For MgCoO2 (Pmmm), the mean nearest-neighbour distance should reach 2.0595 Å, within 0.0010 Å. The task is to find the biaxial strain in the (100) plane at which this happens. Each run is an LDA calculation in VASP 6.6.1. Results can be computed for -2, -1, 0, +1 and +2 %, but not for any other setting.

The first run, at 0 %, gives 2.0564 Å. So far the result is too low. Since stretching a crystal usually moves its atoms apart, the next setting should be +1 %. The run with +1 % gives 2.0599 Å. This is within the tolerance. The search is complete. Interpolation between the runs suggests that 2.0595 Å is reached exactly at about +0.89 %.